Finding a target minimum direct gap among crystals that contain sodium

We search 13 crystals that contain sodium for a minimum direct gap of 2.7 eV within 0.2 eV, running HSE06@PBE in GPAW for one candidate after another. The geometries used here were relaxed with PBEsol in a separate step.

Known values of the mean atomic mass for the candidates:

```
candidate            mean atomic mass (u)
NaZnP (P4/nmm)                      39.78
NaGaH4 (P4_2/nmc)                   16.12
BaNa2MgP2O8 (P-3m1)                 28.40
NaSr2AsI2 (P-6m2)                   87.83
NaBH4 (F-43m)                        6.31
NaTaN2 (R-3m)                       57.99
NaLaGe2O6 (I-42m)                   40.32
NaLaPb2O6 (I-42m)                   67.23
Cs2NaLaCl6 (Fm-3m)                  64.04
NaRhO2 (R-3m)                       39.47
NaF (P6_3/mmc)                      20.99
NaNbO3 (R3c)                        32.78
K5NaSe3 (P-62m)                     50.60
```

Previous results for crystals that contain sodium show mean atomic mass and minimum direct gap moving in opposite directions in most cases, with a higher mean atomic mass usually paired with a smaller minimum direct gap. This guides the selection. The search begins with NaSr2AsI2, whose minimum direct gap is 1.6 eV. Below the target, so the search turns to a lower mean atomic mass. NaLaPb2O6, at 67.23 u, yields 0.8 eV. This runs against the rule of thumb. The result for NaLaPb2O6 lies further from the target, so the mean atomic mass does not tell the whole story. Since the value is too low, we choose K5NaSe3, whose mean atomic mass is lower at 50.60 u. The result is 2.0 eV. A straight line through the two latest results suggests a mean atomic mass of about 40.90 u. The next run is for NaLaGe2O6, at 40.32 u, and gives 2.8 eV. It is the crystal that was looked for, found after four runs.